Searching among crystals that contain cadmium for a crystal with a chosen bulk modulus

Calculations at the MACE-MPA-0 level in MACE 0.3.16 are used here to find, one by one, which of 12 crystals that contain cadmium has a bulk modulus of 41 GPa, within 3 GPa.

From earlier calculations, formation energy is already known for each candidate:

| candidate | formation energy (eV/atom) |
|---|---|
| ZnCdO2 (P-6m2) | -1.2126 |
| MgZn3Cd2O6 (P31m) | -1.6052 |
| Mg3CdO4 (Pm) | -2.3362 |
| HfCd2O4 (Pbam) | -2.2129 |
| TiCdSO2 (P4/mmm) | -1.8036 |
| Cd6TeSe2S3 (P3m1) | -0.5936 |
| MgZn2CdS4 (P3m1) | -0.9037 |
| Mg9Zn2CdO12 (C2/m) | -2.4386 |
| BaSrCd2As4O14 (P1) | -1.8299 |
| Mg2CdSnSe4 (P4/mmm) | -0.8033 |
| Cd2BiAsTe6 (P31m) | -0.1073 |
| Zn4CdO5 (Cm) | -1.4706 |

Guiding the choice is a rule from earlier results for crystals that contain cadmium: as formation energy rises, bulk modulus mostly falls.

1. A first calculation on TiCdSO2 yields 117 GPa.
2. Since the result is too high, Cd2BiAsTe6 is chosen next for its higher formation energy of -0.1073 eV/atom, and it gives 24 GPa.
3. Joining the last two results by a straight line gives a formation energy of about -0.4174 eV/atom. Cd6TeSe2S3, with -0.5936 eV/atom, is nearest among those left and yields 43 GPa.

The search is complete after three runs, since this crystal meets the target.